Here we want to know what strain along [100] under uniaxial stress brings the mean nearest-neighbour distance of ThGeSe (I4/mmm) to 2.997 Å, within a tolerance of 0.002 Å. Each step is a calculation with r2SCAN using VASP. You cannot pick any value you like here. Runs are possible at -2.4, -1.2, 0, +1.2 and +2.4 %, and at no other settings.

As a first run, we take 0 %. This gives 2.981 Å. So far the value is too low. Since stretching a crystal usually moves its atoms apart, the next setting should lie on the side this points to, so we try +2.4 %. It gives 3.003 Å. Using a straight line through the two latest results, the estimate is about +1.7 %. The closest setting we can use is +1.2 %, and it yields 2.992 Å. Neighbouring settings +1.2 % and +2.4 % bracket the target of 2.997 Å, yet neither comes within the tolerance, so no setting works here. Of the two, +1.2 % comes closest, giving 2.992 Å. Drawing a straight line between the two results, we would reach the target at about +1.7 %.